The aim is to find, among 11 crystals that contain niobium, one with a density of states near the Fermi level of 0.510 states/eV per atom, give or take 0.010 states/eV per atom. Candidates are calculated one by one with PBEsol in ABINIT. Each candidate's mean nearest-neighbour distance is available from earlier work, summarised here:

```
candidate         mean nearest-neighbour distance (Å)
Ta2NbSiC2 (I4mm)                               2.2477
Nb6AlSb (Pm-3)                                 2.6363
TaNbMo2 (Cmm2)                                 2.7045
Ta3NbC4 (P4/mmm)                               2.2112
NbMo2 (Fmmm)                                   2.7044
YNbSi4 (I4/mmm)                                2.6316
NbAlMoC (P-6m2)                                2.2953
Nb2PC (P6_3/mmc)                               2.2978
Ta3NbC4 (I4/mmm)                               2.2153
NbCrMo2C2 (P3m1)                               2.0677
NbN (WC type)                                  2.2168
```

In earlier results for crystals that contain niobium, a higher density of states near the Fermi level mostly came with a larger mean nearest-neighbour distance, so the mean nearest-neighbour distance serves as a guide. First up is NbN, which gives 0.117 states/eV per atom. That is too low, so a crystal with a larger mean nearest-neighbour distance is next: YNbSi4, whose mean nearest-neighbour distance is 2.6316 Å. It gives 0.574 states/eV per atom. Too high, so the next pick has a smaller mean nearest-neighbour distance. That is Nb2PC, at 2.2978 Å, and it comes out at 0.320 states/eV per atom. The search ends without a match. Based on the results so far and the rule guiding the search, the wanted crystal should have a mean nearest-neighbour distance between 2.2978 Å and 2.6316 Å, but none of the untried candidates falls in that range. The closest result was YNbSi4's, at 0.574 states/eV per atom. This took three runs in total.